The aim is to identify, from 9 films that contain indium, a crystal whose surface energy equals 0.303 J/m² with a tolerance of 0.050 J/m². Candidates are calculated one after another with PBEsol in VASP 6.6.1.

Earlier calculations provide the mean nearest-neighbour distance for every candidate, as summarised in the following table.

| candidate | crystal structure | film | mean nearest-neighbour distance (Å) |
|---|---|---|---|
| AlInP2(100) | Pmn2_1 | 6.0 Å | 2.384 |
| InNiAuSn(11-20) | P3m1 | 6.2 Å | 2.575 |
| InCuO2(11-20) | R-3m | 9.9 Å | 1.899 |
| InBi(100) | P4/nmm | 14.7 Å | 3.077 |
| InAlN2(100) | Pna2_1 | 11.4 Å | 1.910 |
| Sc2Al2InN5(100) | C2/m | 8.8 Å | 2.009 |
| Sc3In2N5(010) | Immm | 6.9 Å | 2.233 |
| Ta4InTe4Se4(001) | F-43m | 16.5 Å | 2.602 |
| AlIn2Cu3O6(100) | C2/m | 15.2 Å | 1.887 |

The choice of candidates is guided by the observation, from earlier results for films that contain indium, that a larger mean nearest-neighbour distance tends to coincide with a lower surface energy. We begin with InAlN2(100), for which the surface energy is 1.777 J/m². As this exceeds the target, a crystal with a larger mean nearest-neighbour distance is chosen next: Ta4InTe4Se4(001), with 2.602 Å, which gives 0.274 J/m². The result agrees with 0.303 J/m² within the tolerance, so this crystal is the one sought.